Pressure needed to reach a target band gap for LaGa2BiO6 (P4/mmm)

For LaGa2BiO6 (P4/mmm), runs with PBEsol in VASP search for the pressure that brings the band gap to 2.499 eV, within 0.010 eV. Geometries come from an earlier relaxation with PBE. Runs are possible only at 0, 2.5, 5 and 10 GPa.

First run: 5 GPa, giving 2.554 eV.

That is too high, and one run does not show which way to go, so a second run follows at 0 GPa. It gives 2.433 eV.

From the last two results, a straight line suggests roughly 2.7 GPa. The nearest choice is 2.5 GPa, which gives 2.494 eV.

This falls within the tolerance, so the search for 2.499 eV ends with three runs.